Mean nearest-neighbour distance of GeSnO4 (Cmmm) as a function of strain along [100] under uniaxial stress

Sought here is the strain along [100] under uniaxial stress at which GeSnO4 (Cmmm) attains a mean nearest-neighbour distance of 1.9586 Å, within 0.0008 Å, as calculated with CHGNet 0.3.0 in the chgnet package. For this search, the permitted settings are 0, +0.5, +1 and +1.5 % and no others.

The search begins at 0 %, which gives 1.9528 Å. It is known that stretching a crystal usually moves its atoms apart. As the current value is too low, the next setting is +0.5 %, and it gives 1.9565 Å. According to a straight line through the last two runs, about +0.78 % should meet the target. The run at +1 %, the closest setting, gives 1.9604 Å. The search ends without a match. Between +0.5 % and +1 %, which are neighbours among the available settings, the target of 1.9586 Å is bracketed, yet both results miss the tolerance. The nearer one belongs to +1 % (1.9604 Å), and linear interpolation puts the target at about +0.77 %.

The table below gives every run in the order of execution.

| strain (%) | mean nearest-neighbour distance (Å) |
|---|---|
| 0 | 1.9528 |
| 0.5 | 1.9565 |
| 1 | 1.9604 |